**Which biaxial strain in the (0001) plane gives HfS2 (CdI2 type) the wanted in-plane stress**

We look for the biaxial strain in the (0001) plane that brings the in-plane stress of HfS2 (CdI2 type) to -6.014 GPa (tolerance 0.500 GPa), calculating with LDA in Quantum ESPRESSO 7.5. The calculations can be run at -3, -1.5, +1.5 and +3 % and at no other settings.

The first run, at +3 %, gives 4.788 GPa. The current result is too high, and more stretching needs more tensile stress. The search therefore moves to +1.5 % and obtains 2.535 GPa.

A straight line through the two latest runs hits the target near -4.2 %, so the next run is at -3 %. It gives -6.058 GPa. With -6.058 GPa at -3 %, the target of -6.014 GPa is reached after three runs.